Screening films with (111) faces for a desired surface energy

The aim is to identify which of 13 films with (111) faces has a surface energy of 1.4 J/m², to within 0.1 J/m². The surface energy is calculated with r2SCAN in VASP 6.6.1, one candidate at a time.

The following table lists the mean nearest-neighbour distance of the candidates, taken from earlier calculations.

| candidate | crystal structure | film | mean nearest-neighbour distance (Å) |
|---|---|---|---|
| Ag2O(111) | Pn-3m | 8.1 Å | 2.063 |
| CoSi2(111) | fluorite | 9.2 Å | 2.285 |
| ThTl3(111) | Cu3Au type | 8.2 Å | 3.279 |
| Ru2P(111) | antifluorite | 12.7 Å | 2.372 |
| TiNi3(111) | Cu3Au type | 8.2 Å | 2.461 |
| Cu3Ag(111) | Cu3Au type | 6.4 Å | 2.572 |
| Rb2SnCl6(111) | Fm-3m | 5.8 Å | 2.664 |
| LuGa3(111) | Cu3Au type | 7.2 Å | 2.854 |
| Mg2Si(111) | antifluorite | 11.0 Å | 2.704 |
| Rb2SbCl6(111) | Fm-3m | 11.7 Å | 2.735 |
| TiAl3(111) | Cu3Au type | 4.6 Å | 2.721 |
| SrCa3(111) | Cu3Au type | 12.9 Å | 3.951 |
| Cr(111) | bcc | 4.9 Å | 2.218 |

The choice of candidates draws on earlier results for films with (111) faces, which indicate that a larger mean nearest-neighbour distance mostly goes together with a lower surface energy. For Ru2P(111), the first crystal considered, the surface energy comes out as 1.9 J/m². Since the result exceeds the target, the next candidate is chosen with a larger mean nearest-neighbour distance. This is Cu3Ag(111), with a mean nearest-neighbour distance of 2.572 Å, and its calculation yields 1.3 J/m². With this result, the crystal sought has been found, the target of 1.4 J/m² having been met after two runs.